Finding the pressure at which Th2BiN2 (I4/mmm) reaches a chosen density

Using VASP and optB86b-vdW, we look for the pressure at which the calculated density of Th2BiN2 (I4/mmm) equals 10.347 g/cm³, allowing a deviation of 0.030 g/cm³. Only 0, 1, 2 and 4 GPa are available as settings for the runs, and any answer must be chosen from among them.

Our first run is at 0 GPa, and it comes out at 10.125 g/cm³. Since the value is too low and pressure raises the density, there is no need to test settings on the other side. The next run, at 2 GPa, produces 10.398 g/cm³. Since the results at 0 GPa and 2 GPa bracket the target, the next run is at 1 GPa, in between, and gives 10.264 g/cm³. The search ends without a match. The neighbouring settings 1 GPa and 2 GPa give results on either side of the target of 10.347 g/cm³, but neither falls within the tolerance. The closer of the two is 2 GPa, with 10.398 g/cm³, and a straight line between the two results would reach the target at about 1.6 GPa.